The question is which of 11 crystals that contain lithium has a minimum direct gap of 2.332 eV, within 0.100 eV. The minimum direct gap is calculated for one candidate at a time with PBE in VASP.

For each candidate, the volume per atom has already been calculated. The values are as follows.

| candidate | structure | volume per atom (Å³) |
|---|---|---|
| LiYHf2O6 | P4/mmm | 13.4 |
| CaLi2GeO4 | I-42m | 11.4 |
| KLiTa2O6 | Amm2 | 12.9 |
| LiLaSn2O6 | I-42m | 13.1 |
| CsLiSO | P3m1 | 26.3 |
| Ba2LiReO6 | Fm-3m | 13.7 |
| Li6LaYP4 | P2/m | 16.9 |
| RbLiNb2O6 | R3 | 16.6 |
| LiLaTiO4 | P4/nmm | 12.5 |
| NaLi3C2O6 | C2/m | 11.5 |
| LiPb2IO6 | Fm-3m | 13.2 |

For crystals that contain lithium, the minimum direct gap is mostly smaller where the volume per atom is larger, according to earlier results. This relation informs the selection.

For CaLi2GeO4, the first candidate, the result is 4.076 eV. To bring the result down, a candidate with a larger volume per atom is needed. The next calculation is for Li6LaYP4, with a volume per atom of 16.9 Å³, and gives 0.858 eV. Joining the last two results by a straight line places the target near a volume per atom of 14.4 Å³. Among the candidates left, Ba2LiReO6 (13.7 Å³) is the closest, and its calculation yields 1.874 eV. A straight line through the last two results puts the target at a volume per atom of about 12.3 Å³. Of the remaining candidates, LiLaTiO4 comes closest (12.5 Å³), and it gives 2.424 eV. With this result inside the tolerance, the search identifies this crystal as the one sought.